**Selecting from crystals that contain silicon by minimum direct gap**

The target is a minimum direct gap of 4.783 eV, within 0.200 eV, among 9 crystals that contain silicon. Each candidate is calculated separately with rev-vdW-DF2 in CP2K. All structures had first been relaxed, using PBEsol. Known values of mean atomic mass for the candidates:

| candidate | structure | mean atomic mass (u) |
|---|---|---|
| Si9Ge | R3m | 32.5 |
| FeSi | P2_13 | 42.0 |
| ZrSi2N4 | R3m | 29.1 |
| MgSiN2 | R-3m | 20.1 |
| ZrHf2SiO8 | I-4m2 | 50.4 |
| SiGe3 | P6_3mc | 61.5 |
| Si5Ge6Sn | Cm | 57.9 |
| Si2GeO6 | C2 | 25.0 |
| Si2Ge | P3m1 | 42.9 |

Among crystals that contain silicon, a higher mean atomic mass mostly goes with lower values of minimum direct gap, according to earlier results. The search uses this.

The first candidate is MgSiN2, with a minimum direct gap of 5.130 eV. The value is too high, so Si2GeO6 is tried next for its higher mean atomic mass of 25.0 u. It gives 4.896 eV. That meets the target of 4.783 eV, and the search stops after two runs.